The task is set for GaAlSb2 (R3m). At which biaxial strain in the (0001) plane does its band gap come to 0.08 eV, within 0.03 eV? Calculations with LDA in FLEUR are used to answer this. Relaxation of the structures was done beforehand, with PBEsol. Runs are possible only at -2.4, -1.2, 0 and +2.4 %.

A first run at 0 % gives 0.17 eV. This is too high. From one run, the direction is not known. So a second run is made at -1.2 %. It gives 0.27 eV.

The direction was wrong. A run on the other side, at +2.4 %, gives 0.00 eV. No setting meets the tolerance. The target of 0.08 eV lies between the results of 0 % and +2.4 %, which are neighbours among the available settings. Neither result is close enough. The nearest is obtained with +2.4 %, at 0.00 eV. A straight line between the two results reaches the target at about +1.3 %.